We search 13 crystals of space group P3m1 for a mean nearest-neighbour distance of 2.350 Å, allowing 0.020 Å. One candidate at a time is calculated with PBE+D3(BJ) in VASP.

The following table gives the known mean atomic mass for every candidate.

| candidate | mean atomic mass (u) |
|---|---|
| W2MoSe2S4 | 83 |
| NbInSe2S2 | 72 |
| Sc2Te2ICl | 85 |
| V2W2Se3S5 | 72 |
| Ir2TeSe3 | 125 |
| Zn8Se3S5 | 58 |
| HfSbCl | 112 |
| Mo4Te2Se5S | 89 |
| Re2Mo2Se7S | 96 |
| In2PI | 97 |
| NbMoTeSe3 | 92 |
| Hf2TiSe3S3 | 82 |
| Ga2Tl2TeSe3 | 114 |

Earlier results hold a useful trend for crystals of space group P3m1. Their mean nearest-neighbour distances mostly rise with their mean atomic masses, so a higher mean atomic mass points to a larger mean nearest-neighbour distance, and this guides the choice.

First comes V2W2Se3S5, whose mean nearest-neighbour distance is 2.416 Å.

The result is too high. With a lower mean atomic mass of 58 u, Zn8Se3S5 is next and gives 2.354 Å.

That meets the tolerance. The search ends here after two runs.